The question is which of 12 crystals of space group F-43m that contain tin has an elastic constant C11 of 102.0 GPa to within 2.0 GPa. The elastic constant C11 is obtained candidate by candidate from MACE-MPA-0 calculations in MACE. For reference, the table lists the mean nearest-neighbour distance of each candidate, taken from earlier calculations.

| candidate | mean nearest-neighbour distance (Å) |
|---|---|
| Ni2PdSn | 2.6491 |
| CoAg2Sn | 2.7990 |
| CuAgAuSn | 2.8611 |
| LiMgPdSn | 2.8192 |
| CsKSnCl6 | 2.7486 |
| LiCdPtSn | 2.8539 |
| Ni2AgSn | 2.6943 |
| AgPd2Sn | 2.8283 |
| Ag2AuSn | 2.9381 |
| NiAg2Sn | 2.8099 |
| Ni2CuSn | 2.5902 |
| Co2AgSn | 2.6985 |

For crystals of space group F-43m that contain tin, earlier results indicate that the mean nearest-neighbour distance and the elastic constant C11 mostly move in opposite directions, with a larger mean nearest-neighbour distance going with a lower elastic constant C11. We let this guide the search.

We start with Ni2CuSn and obtain an elastic constant C11 of 127.2 GPa. The result is too high, so we pick Ni2PdSn, which has a larger mean nearest-neighbour distance of 2.6491 Å. Its calculation gives 135.3 GPa. The result for Ni2PdSn moved away from the target, against the rule of thumb, so the mean nearest-neighbour distance is not all that counts. The search continues nonetheless. Since the result is above the target, we turn to a crystal with a larger mean nearest-neighbour distance, namely CsKSnCl6 (2.7486 Å). It gives 12.8 GPa. On a straight line through the last two points, the target corresponds to a mean nearest-neighbour distance of about 2.6761 Å. We therefore take Ni2AgSn, whose mean nearest-neighbour distance of 2.6943 Å is the closest left, and obtain 101.3 GPa. We have therefore found the crystal in question and can stop here.